**Matching of a target ionisation energy within a set of films that contain oxygen**

Among 13 films that contain oxygen, the one with an ionisation energy of 8.3 eV, within 0.1 eV, is sought. The ionisation energy is calculated for one candidate at a time with optB88-vdW in SIESTA. The geometries were not relaxed in these calculations but had been optimized earlier with PBE. For each candidate, the band gap has been obtained in earlier calculations. These values are collected in the table below.

| candidate | crystal structure | film | band gap (eV) |
|---|---|---|---|
| ZrGeO4(001) | I4_1/a | 8.0 Å | 3.51 |
| YNbO4(110) | C2/c | 9.6 Å | 3.39 |
| BaLaGaO4(100) | I4mm | 6.0 Å | 1.11 |
| MgZnO2(010) | Cm | 5.0 Å | 2.19 |
| SiGeO4(110) | C222_1 | 15.2 Å | 4.02 |
| LiLa2RuO6(010) | P2_1/c | 11.6 Å | 0.34 |
| HfTiO4(001) | C2/m | 13.0 Å | 3.00 |
| Ta2O5(010) | Cmmm | 6.6 Å | 1.80 |
| Li2Nb2SO5(10-11) | – | 9 Å, S at the surface | 2.36 |
| ZnSnO3(001) | C2/m | 6.0 Å | 1.82 |
| LiNbO3(10-11) | – | 9 Å, O at the surface | 3.56 |
| HfGeO4(100) | Cmmm | 9.8 Å | 0.38 |
| AlCuO2(11-20) | P6_3/mmc | 7.2 Å | 1.61 |

For films that contain oxygen, a larger band gap has been found in earlier results to go mostly with a higher ionisation energy, and the selection was guided accordingly.

1. The first candidate is ZnSnO3(001), for which an ionisation energy of 7.7 eV is obtained.
2. Since the value is too low, the search moves to a larger band gap. For Li2Nb2SO5(10-11), with 2.36 eV, 6.9 eV is obtained.
3. Against the expected tendency, Li2Nb2SO5(10-11) gives a value further from the target, so the band gap cannot be the sole criterion. Further calculations are performed. A crystal with a larger band gap is required because the result lies below the target. ZrGeO4(001), with a band gap of 3.51 eV, is calculated next and gives 7.6 eV.
4. With the result below the target, SiGeO4(110) is selected next for its larger band gap of 4.02 eV. This yields 8.4 eV.

This crystal is thus the one sought, and no further candidates were calculated. In total, four runs were made.